This report tracks a search for the pressure that brings the minimum direct gap of Al2GaN3 (P4/nmm) to 4.563 eV within 0.040 eV, using DD-r2SCANH in VASP 6.6.1. Before these calculations, all structures had been relaxed with r2SCAN. The available settings are limited to 0, 5, 10 and 20 GPa.

The first result, at 0 GPa, is 4.364 eV.

Since the first run, at an extreme setting, came out too low, settings on only one side are left. Next: 5 GPa, giving 4.552 eV.

That lies within tolerance of the target of 4.563 eV. The search ends after two runs.